Screening crystals that contain selenium by shear modulus

Our aim is a crystal with a shear modulus of 8.68 GPa, within 0.70 GPa, among 11 crystals that contain selenium. We calculate candidates one after the other with PET-OMat-S in UPET 0.3.1. Earlier calculations provide the volume per atom of each candidate, listed below.

| candidate | structure | volume per atom (Å³) |
|---|---|---|
| Ge3Sn2Te4Se | Cm | 29.56 |
| Sn2SeS | R-3m | 26.36 |
| Sb4Te5Se | Cm | 34.44 |
| MnSe | wurtzite | 26.15 |
| Sr4TeSe3 | Pm-3m | 33.10 |
| ZnCdCu4Ge2Se8 | Amm2 | 23.22 |
| NaBiP2Se6 | P2_1 | 26.92 |
| ZnCd2HgSe4 | Cm | 28.44 |
| Zn2TeSe | I-42d | 26.47 |
| Zn4Cd4TeSeS6 | Fmm2 | 24.58 |
| TiMoSe2 | P-3m1 | 16.93 |

For crystals that contain selenium, earlier results show that the shear modulus mostly falls as the volume per atom rises, with a larger volume per atom giving a lower shear modulus. This steers the search. For Ge3Sn2Te4Se, the first candidate, we get 16.37 GPa. To bring the value down, we take Sr4TeSe3, a crystal with a larger volume per atom of 33.10 Å³. The result is 25.09 GPa. Against the rule of thumb, Sr4TeSe3 takes us further from the target. The volume per atom is clearly not all that counts, and we go on. To bring the value down, we take Sb4Te5Se, a crystal with a larger volume per atom of 34.44 Å³. The result is 8.04 GPa. The result identifies this crystal as the one sought, which completes the search.